The question addressed here is at which pressure the mean nearest-neighbour distance of NbW (Cmmm) comes to 2.7682 Å within 0.0020 Å. Calculations with PBE in VASP 6.6.1 provide the answer. Runs can be carried out at 0, 3, 6, 9 and 12 GPa, and at no other setting.

A first calculation at 12 GPa yields 2.7492 Å. The value obtained so far is too low. Since pressure usually brings the atoms closer together, the next run uses 6 GPa, which gives 2.7693 Å. This value lies within the tolerance of the target, so the search stops here.